At which pressure does the volume per atom of MgGe2SnO4 (P4mm) reach 15.66 Å³, within 0.20 Å³? rVV10 calculations in the unnamed plane-wave code answer this. The entries for this crystal cover 0, 1.5, 3 and 6 GPa and no other settings.

At 0 GPa, the starting point, the result is 16.13 Å³. The value so far is too high. Since pressure lowers the volume per atom, the next run uses 3 GPa, which gives 14.80 Å³. A linear estimate through the last two points gives about 1.1 GPa, so the next run is at 1.5 GPa. It yields 15.35 Å³. Neither 0 GPa nor 1.5 GPa, two neighbouring settings, gives a result within the tolerance, although the target of 15.66 Å³ lies between them. Setting 1.5 GPa is closer, with 15.35 Å³. The target would be reached at about 0.9 GPa on a straight line between the two.